To find the pressure that gives HfSnO4 (P-4m2) a lattice parameter a of 3.510 Å (within 0.002 Å), I ran a series of r2SCAN calculations in VASP 6.6.1. Only the following settings can be run: 0, 3, 6, 9 and 12 GPa.

A first run at 9 GPa comes out at 3.522 Å.

So far the result is too high, and because pressure usually shortens the lattice parameters, the search moves to 12 GPa. That run gives 3.511 Å.

That is within tolerance of the target, so the search stops here.